The task is to find the shear strain between [110] and [001] at which the mean nearest-neighbour distance of Gd2Al4Ga4Co (P4/mmm) reaches 2.745 Å, within 0.002 Å. PBE calculations in VASP provide the answer. The setup permits calculations at 0, +1.2, +2.4 and +3.6 % and at no other settings.

The first run, at 0 %, gives 2.755 Å.

The search opens at the extreme end of the range, and the result there is too high. That leaves settings on one side only. We run +2.4 % next and obtain 2.733 Å.

The straight line through the two latest runs hits the target at about +1.1 %. We take +1.2 %, the nearest setting, and obtain 2.744 Å.

This is close enough to 2.745 Å to meet the tolerance, so no further runs follow.